Determination of the pressure that gives Si (diamond) a prescribed mean nearest-neighbour distance

The mean nearest-neighbour distance of Si (diamond) depends on the pressure. The setting at which it reaches 2.3510 Å, within 0.0020 Å, is located here by calculations with SCC-DFTB in DFTB+ 25.1. It should be understood that results can be obtained solely at 0, 1.5, 3, 4.5 and 6 GPa.

The initial run is made at 0 GPa. It gives 2.3640 Å. At this stage the result is too high. It is known that pressure usually brings the atoms closer together, and the search therefore moves to 3 GPa, where the value is 2.3412 Å.

A straight line through the last two runs reaches the target at about 1.7 GPa. The nearest available setting is 1.5 GPa, which gives 2.3523 Å. This value lies within the tolerance, so no further runs are needed.